The strain along [001] under uniaxial stress is sought at which the uniaxial stress of ScNbO4 (P2/c) reaches 4.36 GPa, within 0.40 GPa. This is answered by calculations with r2SCAN+SOC in the unnamed plane-wave code. The runs are limited to -2, -1, +1 and +2 %.

At -1 %, a first value of -2.17 GPa is obtained. +1 % is chosen next. The reason is that the current value is too low and more stretching needs more tensile stress. The run at +1 % gives 2.17 GPa. The last two runs are joined by a straight line. It meets the target at about +2.0 %. At +2 %, the nearest setting, 4.34 GPa is found. The result is close enough to 4.36 GPa, and the search is complete.